Selection of crystals that contain silver by maximum zone-centre phonon frequency without LO shift

The search seeks, among 14 crystals that contain silver, one with a maximum zone-centre phonon frequency without LO shift of 630 cm⁻¹ to within 8 cm⁻¹, calculating each candidate in turn with MACE-MPA-0 in MACE. From earlier calculations, the candidates have the following volumes per atom.

```
candidate     structure  volume per atom (Å³)
Ag2Bi            P6/mmm                  23.2
NaAgIBr             R3m                  29.5
GaAgO2         P6_3/mmc                  12.6
ZnAgPt2          P4/mmm                  15.7
Ag3Sn              Pmmn                  19.5
InAgPb2           P-6m2                  29.5
La2Al4Ag3Pd3       Amm2                  19.7
Ag2Hg            P6/mmm                  19.6
CoAgRu2            Pmmm                  14.2
AgPd2Sn            Pmm2                  17.4
AgAuPd2Sb2         P3m1                  19.2
AgPd2Sn          P4/mmm                  17.5
CoAg2Sn         Heusler                  17.4
NiAg11Sn3Sb          Pm                  19.0
```

The choice is guided by earlier results for crystals that contain silver, in which the maximum zone-centre phonon frequency without LO shift is mostly lower where the volume per atom is larger.

1. CoAgRu2 is taken first and gives 194 cm⁻¹.
2. Too low, so the search turns to a smaller volume per atom, choosing GaAgO2 (12.6 Å³), which gives 630 cm⁻¹.

This meets the target of 630 cm⁻¹ within the tolerance, so the crystal is the one looked for.